At which biaxial strain in the (001) plane would the density of ZnCdSe2 (P-4m2) come to 5.44 g/cm³, within 0.01 g/cm³? We answered this with Stillinger-Weber runs in LAMMPS 22 Jul 2025. Runs were possible only at 0, +1, +2 and +3 %.

The search began at 0 %, with a result of 5.55 g/cm³. The result so far was too high. It is known that stretching a crystal usually lowers its density, so +2 % was chosen next and gave 5.44 g/cm³. The value was within the tolerance, which ended the search.